## Finding the biaxial strain in the (100) plane that gives ZrHf3O8 (P-4m2) the wanted density

Question: which biaxial strain in the (100) plane brings the density of ZrHf3O8 (P-4m2) to 9.17 g/cm³, within 0.02 g/cm³? We use PBE calculations in VASP 6.6.1 to find out. Pick the setting from this list: -2, -1, 0, +1 and +2 %. Other values cannot be run.

First we calculate at 0 %. This gives 9.24 g/cm³. The value so far is too high. Since stretching a crystal usually lowers its density, we move to +1 %. It gives 9.13 g/cm³. The target 9.17 g/cm³ lies between the results for 0 % and +1 %. These two settings are neighbours. Neither result is within the tolerance. The closest is +1 %, with 9.13 g/cm³. A straight line between the two results reaches the target at about +0.6 %.